Using WC in Quantum ESPRESSO 7.5, we go through 12 crystals that contain platinum one at a time, looking for a density of states near the Fermi level of 0.697 states/eV per atom within 0.050 states/eV per atom.

Here is the volume per atom for each candidate, taken from earlier calculations.

\begin{tabular}{lrr}
\hline
candidate & structure & volume per atom (Å³) \\
\hline
AlPt & CsCl type & 14.40 \\
In2Pt & antifluorite & 21.74 \\
FePt3 & Cu3Au type & 14.47 \\
PtPb & NiAs type & 21.99 \\
PtMo & WC type & 15.06 \\
PtBi & NiAs type & 22.83 \\
Pt3Ir & P4/mmm & 14.90 \\
CoNiPtRu & Pmmm & 12.49 \\
ScPt3 & Cu3Au type & 15.52 \\
NiPtRu2 & P3m1 & 13.26 \\
LiSc2Pt & Heusler & 17.44 \\
Ni2Pt & CdI2 type & 12.35 \\
\hline
\end{tabular}

For crystals that contain platinum, earlier results suggest a simple rule: a larger volume per atom mostly means a lower density of states near the Fermi level. We follow it here.

1. The first candidate is PtBi, and its density of states near the Fermi level comes out as 0.462 states/eV per atom.
2. That is too low, so next we take a crystal with a smaller volume per atom: In2Pt, whose volume per atom is 21.74 Å³. It gives 0.380 states/eV per atom.
3. The result for In2Pt moved away from the target, against the rule of thumb, so the volume per atom is not all that counts. We carry on with the search. Since the result is below the target, we pick LiSc2Pt, with a smaller volume per atom of 17.44 Å³. Result: 0.724 states/eV per atom.

So this is the crystal we wanted, and the search ends here.